We searched among 11 selenium vacancies for one with a defect formation energy of 3.39 eV, within 0.09 eV, calculating the defect formation energy with rev-vdW-DF2 in VASP for one candidate at a time. For each candidate, the maximum shift of a host atom obtained in earlier calculations is given in the table below.

| candidate | crystal structure | defect | max. shift of a host atom (Å) |
|---|---|---|---|
| Sb4Te2Se3S | Cm | Se vacancy (site 3 of 3), cell of 29 atoms | 0.5 |
| WMoTe2Se2 | P3m1 | Se vacancy (next to 3 W), cell of 23 atoms | 0.1 |
| TaMoSe4 | P-6m2 | Se vacancy (next to 3 Ta), cell of 23 atoms | 0.4 |
| NbWSe3S | P3m1 | Se vacancy (site 2 of 3), cell of 23 atoms | 0.1 |
| PtSnSe2S2 | P2/m | Se vacancy, cell of 23 atoms | 0.2 |
| NbW3Se8 | Pmm2 | Se vacancy (site 4 of 4), cell of 23 atoms | 0.2 |
| TiSn2Se2S4 | P3m1 | Se vacancy (next to 3 Ti), cell of 35 atoms | 0.3 |
| GeSnSe2S2 | C2/m | Se vacancy, cell of 35 atoms | 0.4 |
| GeSb2Te2Se2 | R3m | Se vacancy (next to 3 Ge and 3 Sb), cell of 27 atoms | 0.2 |
| WSeS | P6_3mc | Se vacancy, cell of 23 atoms | 0.1 |
| Sn2SeS3 | P3m1 | Se vacancy, cell of 23 atoms | 0.6 |

For selenium vacancies, a larger maximum shift of a host atom has mostly been found alongside a lower defect formation energy in earlier results, which informed the order in which candidates were examined.

1. The first candidate, the Se vacancy in NbW3Se8, gives a defect formation energy of 2.82 eV.
2. As the value lies below the target, the search continued with the Se vacancy in WMoTe2Se2, which has a smaller maximum shift of a host atom of 0.1 Å and gives 3.39 eV.

The crystal thus meets the target of 3.39 eV within the tolerance and is the one the search was aimed at.